Which of these 11 gallium-doped crystals has a substitution energy of 5.73 eV, within 0.10 eV? We find out by calculating one candidate after another with PBE in VASP 6.6.1. Here is the distance to the site's neighbours of each candidate, known from earlier calculations:

```
candidate  crystal structure                                                                 defect  mean distance to neighbours (Å)
AlN                 P6_3/mmc                                             Ga-doped, cell of 32 atoms                             2.04
SiC                   P6_3mc                                             Ga-doped, cell of 48 atoms                             2.01
MnSiN2                Pna2_1                                             Ga-doped, cell of 32 atoms                             1.93
LaTi2TaO8              I-4m2                                             Ga-doped, cell of 36 atoms                             1.88
Ca2Mg3Si                R-3m                                             Ga-doped, cell of 24 atoms                             3.02
Si                     I-43m                                             Ga-doped, cell of 46 atoms                             2.44
Ni3Si             Cu3Au type                                             Ga-doped, cell of 32 atoms                             2.52
Ni3SnPbS2               R-3m                                             Ga-doped, cell of 28 atoms                             2.61
Zr4AlCdC2              P-6m2  Ga-doped, −0.75% biaxial strain in the (0001) plane, cell of 32 atoms                             3.17
YAl2             cubic Laves                                             Ga-doped, cell of 24 atoms                             2.79
Sr2HfSnO6               I4/m                                             Ga-doped, cell of 40 atoms                             2.04
```

Earlier results for gallium-doped crystals show that those with a larger distance to the site's neighbours mostly have a lower substitution energy. That guides the choice here. First candidate: Ga-doped SiC. Its substitution energy comes out at 2.48 eV. Too low, so we go to a smaller distance to the site's neighbours: Ga-doped LaTi2TaO8 (1.88 Å), which gives 5.78 eV. This is the crystal that was sought, with a value matching 5.73 eV.